# Lattice parameter c of NiSi (Pnma) as a function of share of Si replaced by As

The question addressed is at which share of Si replaced by As the lattice parameter c of NiSi (Pnma) comes to 5.508 Å, within 0.006 Å. It is answered with PBEsol calculations in VASP 6.6.1. No settings other than 0, 6.25, 12.5 and 25 % can be used for runs.

At 6.25 %, a value of 5.530 Å is obtained in the first run. The value exceeds the target. Since the direction is not known from a single run, a second run is made at 25 %, giving 5.630 Å. The last two runs, joined by a straight line, point to about 2.1 %. The nearest setting that can be used is 0 %, where 5.508 Å is found. With this, 5.508 Å is reached within the tolerance, and no further setting is tried.